SiGe2Sn (Pmm2): choice of pressure for a target maximum zone-centre phonon frequency without LO shift

At what pressure does the maximum zone-centre phonon frequency without LO shift of SiGe2Sn (Pmm2) reach 362.60 cm⁻¹, within 2.00 cm⁻¹? Calculations with PBE in GPAW 26.7.0 answer this. Runs are available only at 0, 2, 3 and 4 GPa.

Starting at 0 GPa gives a value of 336.62 cm⁻¹.

An extreme setting was tried first. The value it gave was too low. Only one direction is left open. With 3 GPa, the value is 367.18 cm⁻¹.

One result at 0 GPa and one at 3 GPa lie on either side of the target. The next run is at 2 GPa, in between. It gives 362.90 cm⁻¹.

This lies close enough to the target of 362.60 cm⁻¹. The search stops after three runs.

Interpolation between the runs puts an exact value of 362.60 cm⁻¹ at about 1.98 GPa.